A search over crystals of space group I4_1/amd for a chosen minimum direct gap

Which of 8 crystals of space group I4_1/amd has a minimum direct gap of 4.88 eV, give or take 0.10 eV? To answer this, we calculate the minimum direct gap of one candidate after another, using DD-r2SCANH in the unnamed plane-wave code. All calculations start from structures that were relaxed with r2SCAN in a previous step. To guide the choice, the table below lists the mean atomic mass of each candidate, which is already known.

| candidate | mean atomic mass (u) |
|---|---|
| LaVO4 | 42.31 |
| ZrO2 | 41.07 |
| LuVO4 | 48.32 |
| HfCdN2 | 79.73 |
| BiVO4 | 53.99 |
| MgHfN2 | 57.70 |
| ScVO4 | 26.65 |
| YVO4 | 33.97 |

Since earlier results for crystals of space group I4_1/amd show that those with a higher mean atomic mass mostly have a smaller minimum direct gap, we let the mean atomic mass guide our choice.

We begin the search with MgHfN2, obtaining a minimum direct gap of 2.03 eV. The result lies below the target. Following the rule of thumb, we pick a crystal whose mean atomic mass is lower, namely ScVO4 (26.65 u), and obtain 4.90 eV. With this result the search is over, because this crystal is the one being sought.